# Crystals that contain calcium screened for a target shear modulus

The task is to find, among 11 crystals that contain calcium, one whose shear modulus equals 20.73 GPa within 2.00 GPa. Calculations with PET-OMat-S in UPET are done one candidate at a time. Each candidate's mean nearest-neighbour distance is available from earlier calculations. These values appear in the table that follows.

\begin{tabular}{lrr}
\hline
candidate & structure & mean nearest-neighbour distance (Å) \\
\hline
CaZnCr4S8 & F-43m & 2.4155 \\
CaTiB4C4 & P4/m & 1.7279 \\
Ca3SeS2 & P-6m2 & 2.8815 \\
BaCaMg4Bi4 & P2/m & 3.0549 \\
CaHfPd10 & P6/mmm & 2.7100 \\
CaTiMn4Si4 & C2/m & 2.4353 \\
Ca3SeS2 & P-3m1 & 2.8889 \\
SrCaRu2O6 & Fm-3m & 2.1346 \\
CaMgGeSe3 & P-6 & 2.7167 \\
Ca2I3Br & C2/m & 3.0430 \\
Ca3Ag3AsP2 & P-6 & 2.7926 \\
\hline
\end{tabular}

Among crystals that contain calcium, a larger mean nearest-neighbour distance mostly goes with a lower shear modulus. We use this to guide the search.

1. The starting candidate is Ca3Ag3AsP2. The value obtained is 38.14 GPa.
2. This is too high. The next candidate should have a larger mean nearest-neighbour distance. We take BaCaMg4Bi4, with a mean nearest-neighbour distance of 3.0549 Å. It gives 19.62 GPa.

With this result the target is met. The search ends here.